Calculations with PBEsol in Quantum ESPRESSO 7.5 determine the biaxial strain in the (0001) plane at which Si7Ge3 (R3m) has a minimum direct gap of 1.05 eV, to within 0.02 eV. Runs are available only at -1, 0, +1 and +2 %.

The first run, at 0 %, gives 0.93 eV. Since the value is too low and a single run gives no direction, the next run is at +2 %. Result: 0.60 eV.

A straight line through the last two runs reaches the target at about -0.7 %. The nearest available setting, -1 %, gives 1.06 eV. This is within tolerance. The search ends.